## Finding the biaxial strain in the (0001) plane at which Co9Cu5 (P3m1) reaches a target mean nearest-neighbour distance

Which biaxial strain in the (0001) plane gives Co9Cu5 (P3m1) a mean nearest-neighbour distance of 2.4554 Å, allowing 0.0010 Å? The answer comes from calculations with PET-OMat-S, run in UPET 0.3.1. Runs can only be done at -2.4, -1.6, -0.8 and 0 %. Nothing in between is available.

At 0 %, the first calculation yields 2.4634 Å.

The value so far is too high. Since stretching a crystal usually moves its atoms apart, the next run moves to -0.8 %, which gives 2.4551 Å.

This meets the tolerance, which ends the search after two runs.

Linear interpolation between the runs places an exact 2.4554 Å near -0.771 %.